## Finding a target minimum direct gap within crystals that contain silicon

Which of 9 crystals that contain silicon has a minimum direct gap of 2.76 eV, within 0.20 eV? Candidates are calculated one by one with r2SCANh in VASP. Geometries were taken from r2SCAN relaxations done before these calculations.

Candidates with their known mean atomic mass:

```
candidate           mean atomic mass (u)
Si3N4 (P6_3/m)                      20.0
HfTiSi2O8 (Pmmm)                    34.2
SiGe7 (Pmn2_1)                      67.1
CrSi2 (P6_222)                      36.1
SiGe5 (P-3m1)                       65.2
Si3GeO8 (Pmmm)                      23.7
SiGe (P-6m2)                        50.4
Ca6SiSnO2 (P4/mmm)                  41.9
SiGe (zinc blende)                  50.4
```

In earlier results on crystals that contain silicon, mean atomic masses and minimum direct gaps mostly move in opposite directions: a higher mean atomic mass, a smaller minimum direct gap. That guides the choice.

1. A first run on Si3GeO8 returns a minimum direct gap of 5.95 eV.
2. Too high. A crystal with a higher mean atomic mass comes next: SiGe (P-6m2), at 50.4 u. It gives 1.28 eV.
3. Linear estimate from the last two results: a mean atomic mass near 41.9 u. Of the remaining candidates, Ca6SiSnO2, at 41.9 u, comes nearest. Result: 0.56 eV.
4. Against the tendency, Ca6SiSnO2 landed further from the target. Clearly mean atomic mass alone does not decide. To bring the value up, the next candidate has a lower mean atomic mass: HfTiSi2O8 (34.2 u). It returns 2.86 eV.

Done in four runs: this crystal is the one that was looked for.